At which share of Al replaced by Ga does the film height of Al2SeS (single layer) reach 4.663 Å, to within 0.005 Å? Calculations with r2SCAN in the unnamed plane-wave code can answer that. Here the choice is restricted: a run can be set up at 0, 33.3, 50, 83.3 and 100 %, but nowhere else.

The first run, at 0 %, gives 4.769 Å. With the first run at a limit of the range and its value too high, the remaining candidates all lie on one side. Trying 50 % next gives 4.689 Å. That was a move in the right direction, only too short. A run further on, at 83.3 %, yields 4.677 Å. The last step went the right way but not far enough, so the next run goes further, to 100 %. It gives 4.660 Å. Close enough: the search is complete. Strictly, interpolation between the runs suggests 4.663 Å is hit at about 97.1 %.